Using PET-OMat-S+D3(BJ) in UPET 0.3.1, the bulk modulus of 10 crystals that contain tellurium is calculated one candidate at a time until one lies within 1 GPa of 39 GPa.

The formation energy of each candidate, known from earlier calculations, is listed below.

```json
[
  {"candidate": "Ga2In4TeSe5 (Cm)", "formation energy (eV/atom)": -0.4489},
  {"candidate": "TaCu3Te3Se (R3m)", "formation energy (eV/atom)": -0.2310},
  {"candidate": "Al8Te4Se3S (P3m1)", "formation energy (eV/atom)": -0.4555},
  {"candidate": "Bi4Sb4Te3Se3S6 (Pm)", "formation energy (eV/atom)": -0.2833},
  {"candidate": "ScSb3Te3Se3 (R3m)", "formation energy (eV/atom)": -0.4640},
  {"candidate": "ZnPbTe2 (P6_3mc)", "formation energy (eV/atom)": -0.1755},
  {"candidate": "Bi4TeSeS4 (Cm)", "formation energy (eV/atom)": -0.3698},
  {"candidate": "Mo3TeSe4S (Cm)", "formation energy (eV/atom)": -0.6595},
  {"candidate": "In6Te2Se3S (Cm)", "formation energy (eV/atom)": -0.4313},
  {"candidate": "Cd6Te2SeS3 (P31m)", "formation energy (eV/atom)": -0.5209}
]
```

Among crystals that contain tellurium, a higher formation energy has mostly gone with a lower bulk modulus in earlier results, and the search uses this as a guide.

We start with Bi4TeSeS4, which gives 30 GPa.

This lies below the target. With its lower formation energy of -0.5209 eV/atom, Cd6Te2SeS3 is calculated next and gives 49 GPa.

Joining the last two results by a straight line gives about -0.4414 eV/atom as the formation energy for the target. Ga2In4TeSe5, with -0.4489 eV/atom, is nearest among those left and gives 27 GPa.

From a straight line through the two latest results, the target corresponds to a formation energy of roughly -0.4882 eV/atom. Among the remaining crystals, ScSb3Te3Se3 (-0.4640 eV/atom) is closest. Its result is 39 GPa.

The crystal matches the target value 39 GPa within the tolerance, which ends the search.